The question is which of 10 crystals of space group P3m1 that contain carbon has an elastic constant C12 of 125.8 GPa, within 3.0 GPa. The elastic constant C12 is calculated with SevenNet-l3i5 in SevenNet, one candidate at a time.

For each candidate, the formation energy is known from previous calculations:

\begin{tabular}{lr}
\hline
candidate & formation energy (eV/atom) \\
\hline
Si5Ge2C3 & 0.082 \\
VSiSnC & 0.727 \\
ZrSi7C8 & -0.160 \\
TiNb2CN2 & -1.023 \\
Si4SnC5 & 0.046 \\
ZrSiC2 & -0.023 \\
NbWSi3C5 & 0.021 \\
ZrHfCN & -1.260 \\
VWC & -0.266 \\
TiGeC2 & 0.131 \\
\hline
\end{tabular}

For crystals of space group P3m1 that contain carbon, earlier results show a lower elastic constant C12 mostly in those with a higher formation energy. The search follows this.

First candidate: ZrHfCN, giving 154.7 GPa.

That is too high, so the next candidate has a higher formation energy: TiNb2CN2, at −1.023 eV/atom. It gives 169.1 GPa.

Against the rule of thumb, TiNb2CN2 moved the value away from the target. The formation energy evidently does not decide alone. I continued from there. Since the value is too high, the next choice is ZrSi7C8, whose formation energy is higher at −0.160 eV/atom. The result is 125.1 GPa.

So this crystal is the one that was wanted, and no further candidates need to be checked.